The question was at which biaxial strain in its plane the film height of ZrSnSe4 (single layer) reached 3.176 Å, within 0.007 Å. We answered it with PET-OMat-S calculations in UPET. The available settings were -1, 0, +1 and +2 %. No others could be used.

First we tried 0 %. That gave 3.195 Å. The value lay above the target. One run could not tell us which way to move. At +1 %, we got 3.160 Å. 0 % and +1 % were neighbouring settings. The target of 3.176 Å lay between their results. Neither result was within the tolerance. The closer one was +1 %, at 3.160 Å. A straight line between the two results reached the target at about +0.5 %.